## Strain along [1-100] under uniaxial stress needed for a given mean nearest-neighbour distance in NbS (NiAs type)

We search for the strain along [1-100] under uniaxial stress that brings the mean nearest-neighbour distance of NbS (NiAs type) to 2.5067 Å. The tolerance is 0.0004 Å. All runs use HSE06 in the unnamed plane-wave code. The settings available for runs are -3, -1.5, 0, +1.5 and +3 %, and no others.

A run at 0 % comes first. It gives 2.5058 Å.

The value so far is too low. We know that stretching a crystal usually moves its atoms apart. This points to +1.5 % as the next setting. It gives 2.5069 Å.

This falls within the tolerance of the target value, 2.5067 Å. The search ends after two runs.